## Selecting a crystal with a target maximum zone-centre phonon frequency without LO shift from crystals of space group Imm2

Among 10 crystals of space group Imm2, the aim was to find one with a maximum zone-centre phonon frequency without LO shift of 436.80 cm⁻¹ within 9.00 cm⁻¹. The maximum zone-centre phonon frequency without LO shift was calculated for one candidate at a time with PBEsol in VASP.

Previously calculated values of the bulk modulus for the candidates are summarised below.

```
candidate    bulk modulus (GPa)
AlGa2SbAs2                62.84
GaIn4P5                   69.40
CdHg2S3                   60.63
Al2InP3                   79.87
TaNbP2                   211.81
Al2Ga2InAs5               67.40
Al3GaInAs5                68.21
LuScInN3                 189.74
In5As4P                   57.55
Be4CdSe4S                 75.50
```

The choice was guided by earlier results for crystals of space group Imm2, in which a higher bulk modulus mostly went with a higher maximum zone-centre phonon frequency without LO shift.

Starting with In5As4P, we obtained 306.68 cm⁻¹. Since the value fell short of the target, the next candidate had a higher bulk modulus. This was Al2InP3 (79.87 GPa), which gave 438.10 cm⁻¹. This value agreed with the target of 436.80 cm⁻¹ within the tolerance, and the crystal was taken as the one sought.